Among 11 crystals that contain antimony, I searched for the one whose formation energy is -1.249 eV/atom, with a tolerance of 0.040 eV/atom. I calculated the formation energy for each candidate in turn using PBEsol in the unnamed plane-wave code.

I started from the known mean atomic mass of the candidates, listed below.

| candidate | structure | mean atomic mass (u) |
|---|---|---|
| AlSb | Cmcm | 74 |
| Ga6SbAsP4 | C222 | 62 |
| LiScRhSb | F-43m | 69 |
| In6Sb3PN2 | Cm | 93 |
| In6Bi2Sb3P | Cm | 125 |
| In3Sb2As | I-4m2 | 110 |
| LiSbSe2 | I4_1/amd | 72 |
| CdSbO3 | R3 | 56 |
| AlSb | Cm | 74 |
| In4Sb3P | P-43m | 107 |
| Sr2Mg3CdBi2Sb2 | Cm | 102 |

Since earlier results for crystals that contain antimony show that a higher mean atomic mass mostly means a higher formation energy, I used the mean atomic mass to decide where to look next.

I began the search with In4Sb3P and obtained -0.074 eV/atom. Since the result was above the target, I moved to a lower mean atomic mass and tried CdSbO3 (56 u), which gave -1.244 eV/atom. This crystal is the one I was looking for, so the search ended there.